This entry searches 13 crystals that contain indium for a Young's modulus of 61 GPa, within 2 GPa. Each candidate is calculated in turn with PBE+D3 in CP2K. Earlier calculations give the mean nearest-neighbour distance of each candidate. They are listed below.

| candidate | structure | mean nearest-neighbour distance (Å) |
|---|---|---|
| GaInAsN | P3m1 | 2.1558 |
| In2SeS | P-3m1 | 2.6097 |
| AlIn3SbAs3 | P3m1 | 2.6472 |
| LaIn3 | Cu3Au type | 3.3606 |
| In2SbP | P-4m2 | 2.6730 |
| Al3InSb2As2 | Pmm2 | 2.5761 |
| AlInBi2 | R3m | 2.8170 |
| InP | zinc blende | 2.5711 |
| AlIn2AsP2 | P3m1 | 2.4877 |
| LiIn2AgSe4 | I-4 | 2.5533 |
| Li3In | Fm-3m | 2.8476 |
| GaIn2Sb3 | P3m1 | 2.7743 |
| AlInAsP | P3m1 | 2.4875 |

Earlier data on crystals that contain indium link the mean nearest-neighbour distance to the Young's modulus. A larger mean nearest-neighbour distance there mostly means a lower Young's modulus. This directs the search.

GaInAsN is calculated first. It gives 83 GPa.

The result is above the target. The next candidate should have a larger mean nearest-neighbour distance. AlIn2AsP2, at 2.4877 Å, gives 83 GPa.

Too high. AlInBi2 is chosen next for its larger mean nearest-neighbour distance of 2.8170 Å. The result is 47 GPa.

A linear estimate from the last two results gives a mean nearest-neighbour distance of about 2.6889 Å. The closest remaining candidate is In2SbP, at 2.6730 Å. The result is 60 GPa.

This crystal is the match. The search took four runs.